Search over biaxial strain in the (100) plane for a target mean nearest-neighbour distance in NbAlO4 (P2_12_12)

To find the biaxial strain in the (100) plane at which the mean nearest-neighbour distance of NbAlO4 (P2_12_12) comes to 1.916 Å within 0.001 Å, we ran PBEsol calculations in Quantum ESPRESSO 7.5. The possible settings were -1, -0.5, 0, +0.5 and +1 %, and runs were restricted to these.

A first run was made at 0 % and gave 1.919 Å.
Because stretching a crystal usually moves its atoms apart and the last result was too high, the next setting followed directly: -1 %. Its run gave 1.913 Å.
Drawing a straight line through the last two results put the target near -0.50 %. The closest setting we could use was -0.5 %. It gave 1.916 Å.
With that, the target was met and the search was closed.

Below, the runs described so far are listed in the order they were carried out.

| strain (%) | mean nearest-neighbour distance (Å) |
|---|---|
| 0 | 1.919 |
| -1 | 1.913 |
| -0.5 | 1.916 |